Our aim is a crystal with a minimum direct gap of 8.3 eV, within 0.2 eV, among 10 crystals of two elements. We calculate candidates one after the other with PW91 in PySCF. The crystal structures come from an earlier relaxation with PBEsol.

Below, we list the mean atomic mass of each candidate, available before the search.

| candidate | mean atomic mass (u) |
|---|---|
| Si5Ge (P3m1) | 36 |
| InP (zinc blende) | 73 |
| K2Pt (antifluorite) | 91 |
| GaN (wurtzite) | 42 |
| Si5Ge3 (P-43m) | 45 |
| BN (wurtzite) | 12 |
| AgCl (rock salt) | 72 |
| ZrSe2 (P4_2/nmc) | 83 |
| TlBr (CsCl type) | 142 |
| AlN (wurtzite) | 20 |

Earlier results for crystals of two elements show that those with a higher mean atomic mass mostly have a smaller minimum direct gap, and this guides the choice.

1. Our first calculation, for GaN, yields a minimum direct gap of 1.9 eV.
2. To bring the value up, we take BN, a crystal with a lower mean atomic mass of 12 u. The result is 8.4 eV.

This crystal meets the criterion, and the search closes.